### Searching crystals of space group Cmce for a wanted volume per atom

The task is to find, among 11 crystals of space group Cmce, one with a volume per atom of 21.62 Å³ within 2.00 Å³. Each candidate is calculated in turn with r2SCAN in VASP.

For all candidates, the mean atomic mass is given below:

```
candidate  mean atomic mass (u)
Sn                        118.7
K                          39.1
Ba                        137.3
B                          10.8
Si                         28.1
Tl                        204.4
Se                         79.0
Ge                         72.6
Pb                        207.2
H                           1.0
Zn                         65.4
```

Earlier results for crystals of space group Cmce show that those with a higher mean atomic mass mostly have a larger volume per atom. This guides the choice of the next candidate.

Starting with Ba, the result is 68.48 Å³. To bring the value down, H is taken next, since its mean atomic mass is lower (1.0 u). The result is 13.94 Å³. By a linear estimate from the last two results, the target lies at a mean atomic mass near 20.2 u. Closest among the rest is Si, at 28.1 u, which gives 16.79 Å³. From the last two results, a linear estimate points to a mean atomic mass of about 74.0 u. Of the remaining crystals, Ge, at 72.6 u, is nearest. It gives 20.52 Å³. The calculation for Ge gives 20.52 Å³, which meets the target. In total, four runs were made.